The search for a given maximum zone-centre phonon frequency without LO shift among crystals that contain tin

The aim is to identify which of 9 crystals that contain tin has a maximum zone-centre phonon frequency without LO shift of 672.60 cm⁻¹, to within 30.00 cm⁻¹. The maximum zone-centre phonon frequency without LO shift is calculated with SevenNet-0 in SevenNet, one candidate at a time. Earlier calculations provide the mean nearest-neighbour distance for every candidate. These values are collected below.

```
candidate	structure	mean nearest-neighbour distance (Å)
Ni4CuSn5	P4/m	2.76
ZrHfSn2O8	I-4	2.03
Si2GeSnO8	C2	1.67
SrCaRuSnO6	P4mm	2.11
Rb2SrSnBr6	P2_1/c	3.12
ZrGe3Sn2O9	P-3m1	2.09
Zn3Pt10Sn3	Amm2	2.69
HfSi2SnO8	Immm	1.85
Cu5PdSn2	Pm	2.66
```

For crystals that contain tin, previous results suggest that the mean nearest-neighbour distance and the maximum zone-centre phonon frequency without LO shift tend to move in opposite directions: those with a larger mean nearest-neighbour distance mostly have a lower maximum zone-centre phonon frequency without LO shift. This serves as a guide in the present search. As the first candidate, Si2GeSnO8 is calculated, yielding a maximum zone-centre phonon frequency without LO shift of 1049.67 cm⁻¹. Since the result exceeds the target, the next candidate is chosen with a larger mean nearest-neighbour distance. This is SrCaRuSnO6, with a mean nearest-neighbour distance of 2.11 Å, and its calculation yields 684.67 cm⁻¹. The result matches the target of 672.60 cm⁻¹ within the tolerance, so this crystal is identified as the one sought.